Sought is the one among 12 crystals of space group P4/mmm whose volume per atom equals 16.9 Å³ within 0.7 Å³. Each candidate is calculated in turn with MACE-MPA-0 using MACE. Known values of mean atomic mass for all candidates:

| candidate | mean atomic mass (u) |
|---|---|
| V6PdPt | 75.9 |
| CoPtSn4 | 121.5 |
| TaBrO2 | 73.2 |
| RhRu | 102.0 |
| Ba3HfTi2O9 | 55.3 |
| Cs2AuPI6 | 125.5 |
| BaSr2PbO | 107.2 |
| Fe5Co2Ni3 | 57.3 |
| FeNi5PdRe | 80.2 |
| NbW | 138.4 |
| Al4CoNi2Pt | 59.9 |
| HfTiN2 | 63.6 |

Among crystals of space group P4/mmm, a higher mean atomic mass has mostly gone with a larger volume per atom in earlier results, and the search uses this as a guide. Starting with V6PdPt, the calculation gives 13.8 Å³. This is too low, so a crystal with a higher mean atomic mass comes next: FeNi5PdRe, whose mean atomic mass is 80.2 u. It gives 12.2 Å³. With FeNi5PdRe, the result moved away from the target, so factors other than the mean atomic mass play a part. The search goes on. The next candidate, RhRu, has a higher mean atomic mass (102.0 u), as the last result was too low. It gives 14.1 Å³. Linear estimate from the last two results: a mean atomic mass of about 134.1 u. Nearest among those left is NbW with 138.4 u. Its result is 17.1 Å³. This is the crystal that was looked for, and the search ends here.